This section identifies which of 10 crystals of space group P2/m has a lattice parameter b of 4.6951 Å, within 0.0600 Å. The lattice parameter b is calculated for one candidate at a time with PBE in ABINIT.

Already known for all candidates is the mean atomic mass, shown in the table below.

\begin{tabular}{lr}
\hline
candidate & mean atomic mass (u) \\
\hline
HfNb5 & 107.17 \\
TiNb5 & 85.40 \\
YScAlGaN4 & 35.82 \\
YAlGa2N4 & 38.92 \\
YSc2AlN4 & 32.73 \\
HfTiMo2 & 104.56 \\
NbWMo2 & 117.16 \\
AlInCu2O4 & 41.61 \\
ZrNb5 & 92.63 \\
Ca4SnPbO8 & 43.87 \\
\hline
\end{tabular}

In earlier work on crystals of space group P2/m, crystals with a higher mean atomic mass were mostly found to have a larger lattice parameter b. The search uses this tendency to select candidates.

The first candidate is YAlGa2N4, with a lattice parameter b of 3.1854 Å. As the result falls short of the target, the next candidate has a higher mean atomic mass. This is HfNb5, at 107.17 u, which gives 4.6737 Å. The result matches the target of 4.6951 Å within the tolerance, so this is the crystal that was looked for.